This protocol describes a search through 12 crystals that contain tungsten for a formation energy of -2.22 eV/atom, within 0.09 eV/atom. The candidates are calculated one by one with GPAW 26.7.0 at the r2SCAN level.

For every candidate, the mean atomic mass is known beforehand. It is given in the following table.

```json
[
  {"candidate": "Ti4Ta2WMoSi8 (Amm2)", "mean atomic mass (u)": 66.1},
  {"candidate": "ReW3 (Immm)", "mean atomic mass (u)": 184.4},
  {"candidate": "TaAl10W (P312)", "mean atomic mass (u)": 52.9},
  {"candidate": "WSi2GeO8 (Pmmm)", "mean atomic mass (u)": 36.7},
  {"candidate": "CrWSbO (P4/nmm)", "mean atomic mass (u)": 93.4},
  {"candidate": "W2Si3Ge (Cm)", "mean atomic mass (u)": 87.4},
  {"candidate": "Ta3WC4 (Pmmm)", "mean atomic mass (u)": 96.8},
  {"candidate": "IrWO5 (Amm2)", "mean atomic mass (u)": 65.2},
  {"candidate": "HfWO4 (I4_1md)", "mean atomic mass (u)": 71.1},
  {"candidate": "NiPt4WMoSi5 (Pm)", "mean atomic mass (u)": 104.9},
  {"candidate": "Re7W3 (P3m1)", "mean atomic mass (u)": 185.5},
  {"candidate": "WMoN2 (Pmma)", "mean atomic mass (u)": 77.0}
]
```

For crystals that contain tungsten, earlier results indicate that the formation energy is mostly higher when the mean atomic mass is higher. The next candidate is chosen with this in mind.

For Re7W3, the first candidate, the formation energy is 0.18 eV/atom. We are above the target and go to a lower mean atomic mass: the calculation for IrWO5, with a mean atomic mass of 65.2 u, yields -1.51 eV/atom. That is too high, so a crystal with a lower mean atomic mass is next: WSi2GeO8, with a mean atomic mass of 36.7 u. It gives -2.20 eV/atom. Hence this crystal is the one we set out to find, and the search ends.